We look for a density of states near the Fermi level of 0.46 states/eV per atom, within 0.01 states/eV per atom, among 10 crystals of space group P6_3/mmc that contain silicon. Each candidate gets its own r2SCAN calculation in GPAW.

The volume per atom of every candidate has been calculated before. These values appear in the table.

| candidate | volume per atom (Å³) |
|---|---|
| InSiB | 17.389 |
| Pt2Si | 15.069 |
| Ir2Si | 13.640 |
| CoPtSi | 12.422 |
| Pd2Si | 14.225 |
| Zr2InSi | 22.381 |
| CoPdSi | 12.283 |
| Ni2Si | 10.700 |
| Co2Si | 10.422 |
| Ru2Si | 13.206 |

Earlier results for crystals of space group P6_3/mmc that contain silicon show that a larger volume per atom mostly goes with a lower density of states near the Fermi level. This guides the choice among these candidates.

First comes CoPdSi. The calculated density of states near the Fermi level is 0.60 states/eV per atom. This is too high. The next candidate should have a larger volume per atom. Pd2Si, at 14.225 Å³, gives 0.41 states/eV per atom. A straight line through the last two results puts the target at a volume per atom of about 13.714 Å³. Of the remaining candidates, Ir2Si comes nearest, at 13.640 Å³. It gives 0.46 states/eV per atom. This crystal is the one we were looking for. The search ends after three runs.